# Finding the shear strain between [001] and [110] at which Cd4Te3Se (P-43m) reaches a wanted band gap

We look for the shear strain between [001] and [110] at which Cd4Te3Se (P-43m) has a band gap of 0.557 eV (to within 0.009 eV), using PBE in GPAW. Structural relaxation was done separately, with PBEsol. Runs can be performed at 0, +1.8, +3.6 and +5.4 %, but not at any intermediate setting.

Starting at 0 %, we obtain 0.616 eV. A value that is too high at an end setting leaves only one direction open. Moving that way, we try +1.8 % next and find 0.572 eV. The last step went the right way but not far enough, so we go on to +3.6 %, which gives 0.529 eV. The search ends without a match. Results for +1.8 % and +3.6 %, two adjacent settings, enclose 0.557 eV but both miss the tolerance. We report +1.8 %, at 0.572 eV, as the closest, and estimate from a straight line that the target would be reached at about +2.4 %.